Calculations with HSE06 in VASP are performed on one candidate at a time to find which of 9 crystals of space group I-42m has a band gap of 1.801 eV, within 0.040 eV. Prior to these calculations, the structures were relaxed with PBEsol.

Each candidate's mean atomic mass, already known, is given in the table below.

| candidate | mean atomic mass (u) |
|---|---|
| Tl2HgSiTe4 | 143 |
| NaLiGa2Te4 | 85 |
| ZrHf2TiS8 | 63 |
| In4SbP3 | 84 |
| ZrHf2TiO8 | 52 |
| ZrHf2TiSe8 | 94 |
| ZnCu2PbTe4 | 114 |
| Al4SbAs3 | 57 |
| GaCd2AgTe4 | 114 |

In earlier results for crystals of space group I-42m, crystals with a higher mean atomic mass were mostly found to have a smaller band gap, and this was taken into account in choosing the next candidate.

The search is begun with ZrHf2TiS8, giving 1.514 eV. This result is too low, so a crystal with a lower mean atomic mass is taken next: Al4SbAs3, with a mean atomic mass of 57 u. It gives 1.797 eV. The target of 1.801 eV is reached within the tolerance, and the search was completed after two runs with this crystal.